For AlInSbP (P3m1), the aim was to find the biaxial strain in the (10-10) plane at which the density reaches 4.283 g/cm³, to within 0.007 g/cm³. The calculations were made with PET-OMat-S in UPET. As it stands, we can compute results at -1, 0, +1 and +2 % and at no other settings.

I began at 0 %, which gave 4.374 g/cm³. It is known that stretching a crystal usually lowers its density. As the value was too high, the next run used +2 %, and the result was 4.280 g/cm³. As this is within the tolerance, no further runs were needed. The search took two runs in total.